The task is to find the pressure at which Cd4SeS3 (Cm) has a lattice parameter b of 4.0351 Å. A deviation of 0.0060 Å is allowed. Each run uses Stillinger-Weber in LAMMPS. Only a fixed set of settings is available. These are 0, 2, 4 and 6 GPa.

A first run at 0 GPa gives 4.1620 Å. So far the result is too high. Since pressure usually shortens the lattice parameters, we move to 4 GPa. The result is 4.0765 Å.

A linear estimate from the last two runs points to about 5.9 GPa. We take the nearest setting, 6 GPa. The result is 4.0381 Å. The value lies within the tolerance. We stop after three runs.